At what share of I replaced by Br does the lattice parameter a of Mg2PbI6 (R3m) reach 6.9183 Å, within 0.0200 Å? Calculations with PET-OMat-S+D3(BJ) in UPET 0.3.1 are used to answer this. Runs can be performed only at 0, 8.3, 50, 83.3 and 100 %.

Starting at 8.3 %, one obtains 7.2657 Å. The value exceeds the target. As one run does not reveal the direction, 0 % is tried next, giving 7.3149 Å. A straight line through the last two runs reaches the target at about 66.9 %. The nearest available setting, 83.3 %, gives 6.9263 Å. This falls within the tolerance of the target, so the search ends.